The task is to find the biaxial strain in the (11-20) plane at which Mg2TeS (P3m1) has a density of 3.117 g/cm³, within 0.006 g/cm³. The calculations use PBEsol in GPAW 26.7.0. The available settings are limited to -2, -1, 0, +1 and +2 %.

The search begins at 0 %, which gives 3.147 g/cm³. So far the value is too high. It is known that stretching a crystal usually lowers its density. This points to +2 % as the next setting. The result is 3.083 g/cm³. Joined by a straight line, the last two runs reach the target at about +0.9 %. So the next run is at +1 %, the nearest setting available. It gives 3.116 g/cm³. This is within the tolerance of the target. The search ends with three runs in total.